Calculations with PBE+D3(BJ) in GPAW were used to locate the pressure at which the mean nearest-neighbour distance of CuSbI2Cl2 (P3m1) came to 2.786 Å, within 0.002 Å. Only the settings 0, 1, 2 and 3 GPa were available for the calculations.

We started at 0 GPa and obtained 2.804 Å.

The result was too high, so the next setting was taken on the side indicated by the relation that pressure usually brings the atoms closer together. 1 GPa was then calculated, giving 2.787 Å.

The target of 2.786 Å was thus met within the tolerance, and no further runs were made.